A search of crystals of space group R-3m that contain tellurium for a specified maximum atomic spin moment

Using PBE in VASP 6.6.1, the maximum atomic spin moment is calculated for one candidate after another, in order to find which of 10 crystals of space group R-3m that contain tellurium reaches 4.06 μB within 0.10 μB.

The mean nearest-neighbour distance of each candidate is known from earlier calculations and is listed below.

```
candidate	mean nearest-neighbour distance (Å)
Eu2TeSe	3.1180
MnCdTe2	2.9349
EuZnTe2	3.0371
MnTe	2.8895
EuPbTe2	3.2849
MnCuTe2	2.8023
Eu2TeO	2.7862
MgCr4Te8	2.7425
NaCrTe2	2.8900
Mn2TeS	2.6109
```

The choice is guided by earlier results for crystals of space group R-3m that contain tellurium: where the mean nearest-neighbour distance is larger, the maximum atomic spin moment is mostly larger as well.

1. The search begins with EuPbTe2. Its maximum atomic spin moment is calculated to be 6.64 μB.
2. The result lies above the target. The next choice is therefore MnCdTe2, whose mean nearest-neighbour distance of 2.9349 Å is smaller. Its result is 4.10 μB.

This crystal is therefore the one sought, and the search ends.